The question is at which biaxial strain in the (001) plane the band gap of Cs2AgSbBr6 (Fm-3m) reaches 1.354 eV, within 0.010 eV. I answered it with HSE06@PBE calculations in GPAW. All geometries had been relaxed with r2SCAN before I ran these calculations. For this I'm restricted to runs at -3, -2, -1 and 0 %.

At -2 % the first calculation gives 1.444 eV. This is above the target, but one run isn't enough to know where to go, so the second run was at -1 %, giving 1.525 eV.

A linear estimate from the last two runs gives roughly -3.1 %, so the next run was at -3 %, the closest I can do, with 1.359 eV. That meets the target within the tolerance, after three runs.